Target: a work function of 5.554 eV, within 0.040 eV. Candidates: 12 sheets that contain tantalum. Each is calculated with PBE+D3(BJ) in GPAW, one at a time. Earlier calculations give the mean nearest-neighbour distance for each candidate. These values are listed below.

| candidate | form | mean nearest-neighbour distance (Å) |
|---|---|---|
| ZrHf2TaSe8 | single layer | 2.640 |
| TaMoSe4 | single layer | 2.559 |
| HfTaSe4 | single layer | 2.620 |
| TaBiSe4 | 2 layers | 2.628 |
| TaBiSe2S2 | 2 layers | 2.548 |
| TaWTe4 | single layer | 2.741 |
| TaS2 | turned 180°, S over a hollow | 2.469 |
| TaSeS | 3 layers | 2.512 |
| Ta2NiSe5 | single layer | 2.469 |
| TaWS4 | single layer | 2.428 |
| Ta2NiS5 | single layer | 2.345 |
| Ta2SiS2 | turned 180°, S over S | 2.504 |

Earlier results for sheets that contain tantalum show that those with a larger mean nearest-neighbour distance mostly have a smaller work function. This guides the choice.

The first candidate is TaWTe4. Its work function comes out at 4.864 eV. The value is below the target, so we pick a smaller mean nearest-neighbour distance. TaBiSe2S2 has 2.548 Å and gives 5.546 eV. This crystal is the one that was looked for.